Of 10 crystals of space group P-6m2, one was sought with an elastic constant C13 of 83.37 GPa, within 5.00 GPa. The elastic constant C13 was calculated candidate by candidate, using MACE-MPA-0 in MACE 0.3.16. The table below records the mean nearest-neighbour distance of the candidates, taken from earlier calculations.

| candidate | mean nearest-neighbour distance (Å) |
|---|---|
| NbCo6Mo | 2.50 |
| Zr3MoN4 | 2.26 |
| CaMg4Mn | 3.00 |
| ZnIn2SiO6 | 1.92 |
| Ni2SbAs | 2.50 |
| Sc3Mn3Sn2 | 2.84 |
| KSr2AsCl2 | 3.13 |
| NdCoAuSi3 | 2.56 |
| HfVNi6 | 2.52 |
| Y2Be3As4 | 2.34 |

Among crystals of space group P-6m2, a larger mean nearest-neighbour distance had mostly gone with a lower elastic constant C13 in earlier results. The search was steered by this.

The first crystal calculated was HfVNi6, with a result of 122.93 GPa. Since the value was too high, the next candidate needed a larger mean nearest-neighbour distance. Sc3Mn3Sn2, at 2.84 Å, was run and gave 22.79 GPa. The last two results, joined by a straight line, placed the target near a mean nearest-neighbour distance of 2.65 Å. The nearest candidate left, NdCoAuSi3 at 2.56 Å, was run next and gave 83.65 GPa. The value fell within the tolerance, so the search ended with this crystal.